### Determination of the thickness of a film with (110) faces that yields a prescribed mean nearest-neighbour distance in GeS2 (I-42d)

The thickness of a film with (110) faces at which the mean nearest-neighbour distance of GeS2 (I-42d) reaches 2.187 Å, within 0.002 Å, is sought here by calculations with PBEsol in GPAW. The settings considered here are restricted to 7.9, 9.8, 11.8 and 13.8 Å.

Starting at 9.8 Å, the calculation gives 2.179 Å. Since the value is too low and the direction of change is not yet known, a second calculation is carried out at 13.8 Å, yielding 2.195 Å. The target is bracketed by 9.8 Å and 13.8 Å. At 11.8 Å, which lies in between, 2.188 Å is obtained. This lies within the tolerance, and the search was concluded after three runs.